The density of AlSb (zinc blende) is to reach 4.01 g/cm³, within 0.02 g/cm³, by a suitable choice of share of Sb replaced by As. Calculations with PBE in VASP 6.6.1 find it. The search is restricted to 0, 25, 50, 75 and 100 %, since no other settings can be run.

Run 1, at 75 %, gives 3.75 g/cm³. The value is below the target, but one point gives no direction. A second run at 25 % gives 4.00 g/cm³. This is within the tolerance, and the search stops here, after two runs.